I looked for the share of Sn replaced by Zr at which Sn3PbO8 (Cmmm) has a lattice parameter a of 6.8618 Å, allowing 0.0060 Å either way, using PBEsol in VASP. Runs are possible only at the following settings: 0, 33.3, 66.7 and 100 %.

The first run, at 100 %, gave 6.9454 Å. With the extreme setting of the first run giving too high a result, every remaining candidate lay on a single side of it. Of these, 33.3 % was tried next, and the calculation returned 6.8654 Å. With this result the target is met within the tolerance, after two runs.